## Finding the strain along [001] under uniaxial stress at which ZrTiO4 (Cmmm) reaches a target transverse strain

Target: a transverse strain of −0.51 % ± 0.05 % for ZrTiO4 (Cmmm). Runs with PBE in VASP vary the strain along [001] under uniaxial stress until the target is met. Runs are possible only at -1.5, -0.75, +0.75 and +1.5 %.

The first run, at −1.5 %, gives 0.51 %. With the value too high, the search turns to −0.75 %, because a crystal that is stretched in one direction usually shrinks across it. The run gives 0.25 %.

A straight line through the last two runs reaches the target near +1.44 %. The nearest available setting is +1.5 %, which gives −0.51 %. The target of −0.51 % is reached at +1.5 %, where the value is −0.51 %.